### Biaxial strain in the (010) plane as a route to a target band gap in MgZnO2 (Cm)

For MgZnO2 (Cm), the aim is a band gap of 1.750 eV, within 0.005 eV, and the biaxial strain in the (010) plane needed for it is sought through calculations with PBEsol in Quantum ESPRESSO 7.5. Runs could be performed at -1, -0.5, 0, +0.5 and +1 % and at no other settings.

A first calculation at -1 % gives 1.814 eV. With the first run placed at the extreme end of the range and its result too high, the search could only move in one direction. 0 % was therefore tried next, giving 1.789 eV.

On a straight line through the two latest results, the target falls at about +1.56 %, and the run at +1 %, the nearest available setting, gives 1.716 eV. Drawing a straight line through the last two results puts the target near +0.53 %, so the next run is at +0.5 %, the closest setting available. It gives 1.753 eV. Since this is within the tolerance of the target value, the search was complete after four runs.